The aim is to find the thickness of a film with (001) faces at which HfPdSi (Pnma) has a surface energy of 2.638 J/m² to within 0.002 J/m², using PBEsol in VASP. We can carry out calculations at 3.8, 7.5, 11.3 and 15.1 Å, and at no other settings.

A first calculation at 15.1 Å yields 2.643 J/m². Starting from an extreme setting gave a value above the target. That leaves only the settings on one side, and 11.3 Å comes next, at 2.637 J/m². That is within the tolerance of the target, so the search stops here.